Tuning the density of CdZnS2 (P3m1) through the biaxial strain in the (0001) plane

Here the task is to find which biaxial strain in the (0001) plane gives CdZnS2 (P3m1) a density of 4.403 g/cm³, within 0.010 g/cm³, and PET-MAD-S 1.6 calculations in UPET 0.3.1 do the work. Now, runs can be done at 0, +1.5, +3 and +4.5 %, but not at any other setting.

Beginning at +4.5 %, the result is 4.248 g/cm³. What we have so far is too low. Physics helps here: stretching a crystal usually lowers its density. Following that, the next setting is +1.5 %, and it gives 4.406 g/cm³. That does it: at +1.5 % we get 4.406 g/cm³, which meets the target of 4.403 g/cm³, after two runs.